Finding the biaxial strain in the (10-10) plane that gives AlN (wurtzite) a chosen volume per atom

At which biaxial strain in the (10-10) plane does the volume per atom of AlN (wurtzite) reach 10.200 Å³, within 0.020 Å³? Calculations with PET-MAD-S 1.6+D3(BJ) in UPET answer this. Calculations can be run only at the settings -0.8, 0, +0.8 and +1.6 %, so the answer has to be taken from among these values.

The result of the first run, at 0 %, is 10.301 Å³.

It is known that stretching a crystal usually gives it more volume. As the value obtained so far is too high, the search moves to −0.8 %, and the result there is 10.187 Å³. Since this falls within the tolerance, the search is complete after two runs.